This search examines 14 crystals that contain silicon for a band gap of 5.66 eV, with a tolerance of 0.20 eV. Each candidate is calculated individually with BLYP, using Quantum ESPRESSO. The geometries were taken from an earlier relaxation with r2SCAN.

The candidates are listed below together with their mean atomic mass, which is known beforehand.

```
candidate   structure  mean atomic mass (u)
Ge2SiN4        P2_1/m                 32.77
CoSi            P2_13                 43.51
Si4Ge7Sn3         R3m                 69.78
Ni4SiGe         P-6m2                 55.91
PtSi             Pmmn                111.58
Ca6SiSnO2      P4/mmm                 41.93
Ti2Si3C5         P3m1                 24.00
Si11Sn             Cm                 35.64
Zr2Si3C5         P3m1                 32.68
BaHfSi3O9       P-6c2                 38.86
Si3Ge4Sn3         R3m                 73.09
SiGe       I2_12_12_1                 50.36
CaLi2SiO4       I-42m                 18.25
Hf2Si3C5         P3m1                 50.13
```

For crystals that contain silicon, earlier results indicate that the band gap is mostly smaller where the mean atomic mass is higher. This trend is used to choose the next candidate. Starting with Ti2Si3C5, one obtains a band gap of 1.27 eV. Since the result is too low, the search moves to a lower mean atomic mass. The candidate CaLi2SiO4, whose mean atomic mass is 18.25 u, gives 5.74 eV. The target is met by CaLi2SiO4, whose calculated value is 5.74 eV.